### Search over biaxial strain in the (0001) plane for a target band gap in MoTeS (R3m)

The question was at which biaxial strain in the (0001) plane the band gap of MoTeS (R3m) reaches 0.51 eV, within 0.01 eV. We answered it with optB88-vdW calculations in SIESTA 5.4.2. The possible settings were -2.4, -1.6, -0.8 and 0 %, and runs were restricted to these.

A first run was made at 0 % and gave 0.46 eV.

After the first run at the end of the range gave too low a value, the only settings left were on one side of it. We ran -1.6 % next. The result was 0.52 eV.

This was close enough to 0.51 eV, which ended the search after two runs.

Between the runs, interpolation placed exactly 0.51 eV at about -1.333 %.